Exercise: screening crystals that contain gallium for a chosen formation energy

Which of 8 crystals that contain gallium has a formation energy of -2.096 eV/atom, within 0.020 eV/atom? I calculate the formation energy with PBE+D4 in VASP, one candidate at a time. Here is the mean nearest-neighbour distance of each candidate, as known from previous calculations.

```
candidate,mean nearest-neighbour distance (Å)
AlGaIn2Se6 (P-6m2),2.5702
GaInTe2 (R3m),2.6927
Ga3InTe4 (P3m1),2.6231
Ga3InSe4 (P3m1),2.5090
AlGaIn2S6 (P-6m2),2.4311
GaInS2 (R3m),2.4391
AlGaIn2O6 (P-6m2),1.9703
GaSe (rock salt),2.7189
```

Earlier results for crystals that contain gallium show that those with a larger mean nearest-neighbour distance mostly have a higher formation energy. I use this to choose the next candidate. My first calculation is for AlGaIn2Se6, which gives -0.458 eV/atom. The result is above the target. I therefore choose AlGaIn2O6, with a smaller mean nearest-neighbour distance of 1.9703 Å, and get -2.101 eV/atom. This is the crystal I was looking for, so the search ends after two runs.